Screening sheets that contain selenium for a given electron affinity

Which of 13 sheets that contain selenium has an electron affinity of 4.122 eV, within 0.050 eV? The electron affinity is calculated with PBE+D3(BJ) in GPAW 26.7.0, one candidate at a time.

The table lists the band gap of every candidate, taken from earlier calculations.

```json
[
  {"candidate": "Ga3TeSe2", "form": "single layer", "band gap (eV)": 1.796},
  {"candidate": "ZrSeS", "form": "parallel, Se over Se", "band gap (eV)": 0.516},
  {"candidate": "WMoSe4", "form": "5 layers", "band gap (eV)": 0.874},
  {"candidate": "ZrHf2Se2S4", "form": "2 layers", "band gap (eV)": 0.720},
  {"candidate": "HfPtSe4", "form": "2 layers", "band gap (eV)": 0.402},
  {"candidate": "AgBiP2Se6", "form": "2 layers", "band gap (eV)": 1.357},
  {"candidate": "Sc2CdSe4", "form": "parallel, Se over Sc", "band gap (eV)": 1.323},
  {"candidate": "Sb2Se3", "form": "4 layers", "band gap (eV)": 0.756},
  {"candidate": "Pt3SnSe6S2", "form": "2 layers", "band gap (eV)": 0.608},
  {"candidate": "Ga3SeS2", "form": "single layer", "band gap (eV)": 2.210},
  {"candidate": "ZrHf3Se7S", "form": "single layer", "band gap (eV)": 0.494},
  {"candidate": "P2Se3", "form": "2 layers", "band gap (eV)": 1.589},
  {"candidate": "Bi2Sb4Te7Se2", "form": "single layer", "band gap (eV)": 0.627}
]
```

Among sheets that contain selenium, a larger band gap has mostly gone with a smaller electron affinity in earlier results. The search uses this as a guide.

The first candidate is AgBiP2Se6. Its electron affinity comes out as 4.069 eV.

The value is too low. The candidate Sc2CdSe4 has a smaller band gap, 1.323 eV, and its result is 4.115 eV.

This matches 4.122 eV within the tolerance. The search ends here.